Searching among films with (111) faces for a target surface energy

The task is to find, among 14 films with (111) faces, a crystal whose surface energy is 0.5 J/m², within 0.1 J/m². Each candidate is calculated in turn with SevenNet-0 as implemented in SevenNet. Values of the mean nearest-neighbour distance are already available for all candidates from earlier calculations and are summarized in the following table.

| candidate | crystal structure | film | mean nearest-neighbour distance (Å) |
|---|---|---|---|
| Ru(111) | fcc | 10.9 Å | 2.6561 |
| CoCu3(111) | Cu3Au type | 4.1 Å | 2.5352 |
| AlPt3(111) | Cu3Au type | 6.7 Å | 2.7275 |
| NiPt3(111) | Cu3Au type | 9.0 Å | 2.6476 |
| SrBi3(111) | Cu3Au type | 8.6 Å | 3.4141 |
| CeB6(111) | Pm-3m | 11.9 Å | 1.7947 |
| Co3W(111) | Cu3Au type | 4.1 Å | 2.4892 |
| PbF2(111) | fluorite | 10.4 Å | 2.5160 |
| LaIn3(111) | Cu3Au type | 8.3 Å | 3.2835 |
| La3In(111) | Cu3Au type | 11.7 Å | 3.4673 |
| SrCa3(111) | Cu3Au type | 9.7 Å | 3.9274 |
| VZn3(111) | Cu3Au type | 6.5 Å | 2.6661 |
| Au(111) | fcc | 11.8 Å | 2.9495 |
| NiSi2(111) | fluorite | 15.7 Å | 2.3325 |

Earlier results for films with (111) faces show that those with a larger mean nearest-neighbour distance mostly have a lower surface energy. This tendency guides the choice among the candidates.

The first candidate is CoCu3(111), with a surface energy of 1.5 J/m².

Since the result is too high, the next candidate should have a larger mean nearest-neighbour distance. We choose LaIn3(111), with 3.2835 Å, and obtain 0.5 J/m².

This value agrees with the target of 0.5 J/m² within the tolerance, so this crystal is the one looked for.